At which strain along [100] under uniaxial stress does the volume per atom of HfTa2NbC4 (Cmmm) reach 11.43 Å³, within 0.02 Å³? We answer this with PBE calculations in GPAW. Settings available for runs: -3, -1.5, 0, +1.5 and +3 %. Intermediate values are not covered.

Starting at 0 %, the result is 11.52 Å³.

The current result is too high, and stretching a crystal usually gives it more volume. The search therefore moves to -1.5 % and obtains 11.42 Å³. This is within tolerance: -1.5 % gives 11.42 Å³ against a target of 11.43 Å³, after two runs.